## Finding the biaxial strain in the (001) plane that gives Zr3Se2S4 (P-1) a chosen minimum direct gap

For Zr3Se2S4 (P-1), we look for the biaxial strain in the (001) plane that gives a minimum direct gap of 2.113 eV, accepting a deviation of 0.004 eV. The runs are done with GPAW at the HSE06@PBE level. All structures come from a preceding relaxation carried out with r2SCAN+D3(BJ). For this question, only the settings -0.5, 0, +0.5 and +1 % are open to us in the runs.

The starting point is 0 %, with a result of 2.145 eV. This is too high, and one point alone does not tell us which way to move. The second run, at -0.5 %, gives 2.115 eV. This lies within the tolerance around the target of 2.113 eV, so the search ends after two runs.